Of 12 crystals of space group R3 that contain oxygen, one was sought with a maximum zone-centre phonon frequency without LO shift of 817 cm⁻¹, within 20 cm⁻¹. The maximum zone-centre phonon frequency without LO shift was calculated candidate by candidate, using MACE-MPA-0+D3(BJ) in MACE.

The mean nearest-neighbour distance of each candidate was already known from earlier calculations:

```
candidate  mean nearest-neighbour distance (Å)
MgZnSn2O6                               2.0472
Li2TaPO6                                1.8136
AlGaIn2O6                               1.9620
ScGa3O6                                 1.9501
CsCdP3O6                                1.7657
LaAl2GaO6                               1.9647
Sc2AlGaO6                               1.9478
GdAl2GaO6                               1.9415
LaSc2BiO6                               2.1429
LaGaB2O6                                1.5492
BaCe2SnO6                               2.2859
LuAl2GaO6                               1.9178
```

Guide for the choice: in earlier results for crystals of space group R3 that contain oxygen, those with a larger mean nearest-neighbour distance mostly had a lower maximum zone-centre phonon frequency without LO shift.

A first calculation on LuAl2GaO6 gave a maximum zone-centre phonon frequency without LO shift of 700 cm⁻¹. To bring the value up toward the target, a smaller mean nearest-neighbour distance was tried: CsCdP3O6, at 1.7657 Å, which gave 1024 cm⁻¹. From a straight line through the last two points, the target lay at a mean nearest-neighbour distance of about 1.8629 Å. Li2TaPO6, at 1.8136 Å, was the closest match left, and it gave 828 cm⁻¹. That matched the target of 817 cm⁻¹ within the tolerance, and the search among crystals stopped here.